The pressure is varied until the calculated Grüneisen parameter of PbS (rock salt) comes within 0.020 of 1.969. All runs use PBEsol in Quantum ESPRESSO. Results may be obtained at 0, 1, 2 and 3 GPa, but not at intermediate or other settings.

The initial run is made at 0 GPa and gives 2.135. At the limit of the range the value obtained was higher than required. The search therefore moves inward to 2 GPa, for which the calculation gives 1.845. Drawing a straight line through the two latest results gives about 1.1 GPa for the target. The run is made at 1 GPa, the nearest available setting, and yields 1.981. As this is within the tolerance of the target value, no further runs were made. The search required three runs.